Calculations with PBE+D3(BJ) in VASP were used to determine the biaxial strain in the (0001) plane at which Zn2PBr (R3m) attains a mean nearest-neighbour distance of 2.3790 Å, within 0.0010 Å. Within this study, runs can be made at -1, 0, +1 and +2 % and at no other setting.

The first run, at 0 %, gives 2.3611 Å. At this stage the result was too low. It is known that stretching a crystal usually moves its atoms apart, so +1 % was chosen next, giving 2.3700 Å. A straight line through the last two runs reaches the target at about +2.0 %. The nearest available setting, +2 %, gives 2.3787 Å. The result agrees with the target of 2.3790 Å within the tolerance, so the search stopped here.